The question addressed here is which of 14 crystals of three elements has a shear modulus of 35.95 GPa, within 6.00 GPa. The shear modulus is calculated with PET-OMAD-S in UPET for one candidate at a time.

The table below gives the mean nearest-neighbour distance of the candidates, taken from earlier calculations.

| candidate | structure | mean nearest-neighbour distance (Å) |
|---|---|---|
| Y4Cu3Ir | Im-3m | 2.9514 |
| Ti4Al3Si | Cmmm | 2.7508 |
| Cd6TeSe5 | R3 | 2.6473 |
| CsRb3I4 | Pm-3m | 3.6964 |
| MgCdAg2 | Heusler | 2.8498 |
| TiGa2Ag | P4/mmm | 2.7758 |
| LiGaC | half-Heusler | 2.1384 |
| Ba2SbCl | R-3m | 3.3739 |
| TaNbSb2 | Imm2 | 2.7690 |
| La2SbAs | P4/mmm | 3.1566 |
| ScTaC2 | R-3m | 2.2315 |
| ZrTaN2 | Pmma | 2.2248 |
| Ag6SiSb | Pmm2 | 2.8333 |
| Al6P5N | P31m | 2.1734 |

Among crystals of three elements, a larger mean nearest-neighbour distance has mostly gone together with a lower shear modulus in earlier results, which provides a guide for the search. The first crystal calculated is TaNbSb2, which gives 65.62 GPa. The result is too high, so a candidate with a larger mean nearest-neighbour distance is needed, and Y4Cu3Ir, at 2.9514 Å, gives 38.90 GPa. This is accordingly the crystal that the search set out to find.